Tuning the transverse strain of MgO2 (Pa-3) by strain along [001] under uniaxial stress

This section determines, by calculation with PBEsol in the unnamed code, the strain along [001] under uniaxial stress that gives MgO2 (Pa-3) a transverse strain of -0.322 % to within 0.070 %. At settings other than -3, -1.5, +1.5 and +3 %, no runs could be done.

The calculation at +3 % serves as a starting point and gives -0.654 %. It is known that a crystal that is stretched in one direction usually shrinks across it. With the current value too low, the search therefore moves to +1.5 %, where the result is -0.337 %. Since this value satisfies the tolerance, the search terminates after two runs.